**How to find the biaxial strain in the (110) plane that gives SrF2 (fluorite) a wanted lattice thermal conductivity at 300 K**

Using PBEsol in VASP, we calculate the lattice thermal conductivity at 300 K of SrF2 (fluorite) at several settings of the biaxial strain in the (110) plane, looking for the one that gives 10.13 W/(m K) within 0.20 W/(m K). Runs are available at -1.5, -0.75, +0.75 and +1.5 % and at no other settings.

To begin, we try +0.75 %. The result is 7.74 W/(m K). That is too low. With one run we cannot yet tell which way to go, so we try -0.75 % next and get 9.54 W/(m K). A straight line through the last two runs reaches the target at about -1.24 %. The nearest available setting is -1.5 %, which gives 10.23 W/(m K). We are now close enough to the target of 10.13 W/(m K), and the search is complete after three runs.